Calculations with VASP 6.6.1 at the PBE level were carried out candidate by candidate to find which of 12 crystals of space group Pm that contain silicon has a volume per atom of 14.8 Å³ within 0.1 Å³.

Each candidate's mean atomic mass, known in advance, is listed below.

| candidate | mean atomic mass (u) |
|---|---|
| ZrTi2NiSi4 | 45 |
| Co2NiPtSi4 | 60 |
| Pt4Si3Ge | 117 |
| Mo2SiGe3 | 73 |
| HfTa3Si3Ge | 110 |
| ZrNb3Si4 | 60 |
| TiNiPdPtSi4 | 65 |
| Pd2SiGe | 78 |
| CoPt2IrSi4 | 94 |
| CoNi2PtSi4 | 60 |
| TiSiC2 | 25 |
| HfSiC2 | 58 |

Since earlier results for crystals of space group Pm that contain silicon show that a higher mean atomic mass mostly goes with a larger volume per atom, the candidates are chosen with this in mind.

1. A first calculation for Pd2SiGe gives 15.3 Å³.
2. The value lies above the target, and the next candidate, Mo2SiGe3, has a lower mean atomic mass of 73 u. It yields 15.6 Å³.
3. The value for Mo2SiGe3 departs further from the target, against the expected trend, so the mean atomic mass is evidently not the only factor. Being too high, this led us to a candidate with a lower mean atomic mass, namely Co2NiPtSi4 (60 u), for which the calculation gives 12.8 Å³.
4. A linear estimate from the last two results places the target near a mean atomic mass of 69 u. The closest remaining candidate is TiNiPdPtSi4, with 65 u. It gives 14.8 Å³.

This crystal is therefore the one that was looked for, and the search ends after four runs.